# Maximum zone-centre phonon frequency without LO shift among crystals that contain indium

The search looked for a maximum zone-centre phonon frequency without LO shift of 679 cm⁻¹, within 20 cm⁻¹, among 8 crystals that contain indium. Each candidate was calculated in turn in SevenNet at the SevenNet-0+D3(BJ) level.

The mean atomic mass was already known for each candidate and is listed below.

| candidate | structure | mean atomic mass (u) |
|---|---|---|
| InSe | P6_3/mmc | 96.90 |
| In5Sb4As | Imm2 | 113.61 |
| AlGaIn2O6 | R3 | 42.23 |
| Ga3InTe2Se2 | P3m1 | 92.14 |
| AlGaIn2O6 | P-6m2 | 42.23 |
| In8TeSe4S3 | P3m1 | 91.14 |
| GaIn4Sb3As2 | Cm | 104.41 |
| ScAlIn2O6 | C2/m | 39.76 |

For crystals that contain indium, earlier results indicated that the maximum zone-centre phonon frequency without LO shift was mostly lower where the mean atomic mass was higher. This rule guided the search.

The first candidate was In8TeSe4S3, whose maximum zone-centre phonon frequency without LO shift came out as 273 cm⁻¹. Since the value fell short of the target, the next candidate was ScAlIn2O6, with a lower mean atomic mass of 39.76 u. Its result was 677 cm⁻¹. This was the crystal sought, and the search ended after two runs.